Search over strain along [001] under uniaxial stress for a target mean nearest-neighbour distance in CoNi7Si3Ge (Pm)

This section determines the strain along [001] under uniaxial stress at which CoNi7Si3Ge (Pm) has a mean nearest-neighbour distance of 2.3093 Å, within 0.0002 Å, using PBEsol in VASP 6.6.1. Calculations can only be run at -1.2, 0, +1.2 and +2.4 %.

A first run at 0 % results in 2.3061 Å.

It is known that stretching a crystal usually moves its atoms apart. As the current value is too low, the next setting is +2.4 %, and it gives 2.3099 Å.

The target lies between the results at 0 % and +2.4 %, so the next run is at +1.2 %, between them. It gives 2.3093 Å.

That is close enough to 2.3093 Å, so the search stops after three runs.

All runs described above are listed below in the order in which they were made.

```
strain (%)  mean nearest-neighbour distance (Å)
0                                        2.3061
2.4                                      2.3099
1.2                                      2.3093
```